## The hunt for a set volume per atom among crystals of space group P-43m

Calculations with PBEsol in GPAW are made one candidate at a time, to find which of 14 crystals of space group P-43m has a volume per atom of 25.320 Å³, within 0.900 Å³. For every candidate, the mean atomic mass is known in advance, as follows.

```
candidate  mean atomic mass (u)
Rb4HfSe4                   92.9
MnHgF4                     55.3
Cd4TeS3                    84.2
Ge4SnPb3                  128.9
Rb4TiSe4                   78.4
Si4Ge3C                    42.8
Ca4H3F5                    21.5
Zn3HgS4                    65.6
CdHg3S4                   105.3
Mg3ZnSe4                   56.8
Zn4SeO3                    48.6
Rb4ZrSe4                   83.2
Cu4SO                      50.4
B4PN3                      14.5
```

Guided by earlier results for crystals of space group P-43m, the search relies on the finding that those with a higher mean atomic mass mostly show a larger volume per atom.

A calculation for Cd4TeS3 opens the search and yields 26.730 Å³. Too high, then. Next is Rb4TiSe4, whose mean atomic mass of 78.4 u is lower, and it yields 35.310 Å³. With Rb4TiSe4, the value drifts away from the target despite the rule of thumb. So mean atomic mass is only part of the picture, and the search carries on. Since the value is above the target, Si4Ge3C follows, its mean atomic mass of 42.8 u being lower. It returns 18.094 Å³. Joining the last two results with a straight line points to a mean atomic mass of roughly 57.7 u. That makes Mg3ZnSe4, with 56.8 u, the next choice. It returns 25.170 Å³. That matches the target of 25.320 Å³, so this crystal is the one sought.